**Adjusting the pressure to bring HgSe (P3_221) to a target volume per atom**

The task is to find the pressure for which the volume per atom of HgSe (P3_221) equals 26.18 Å³, allowing 0.08 Å³. Runs are done with PET-MAD-S 1.6+D3(BJ) in UPET. The available settings are 0, 0.5, 1 and 2 GPa. No runs are possible between or beyond them.

Run 1, at 0 GPa, gives 26.70 Å³. As the value is too high and pressure lowers the volume per atom, the search moves to 0.5 GPa. This gives 26.19 Å³. Inside the tolerance, so search finished. Total: two runs.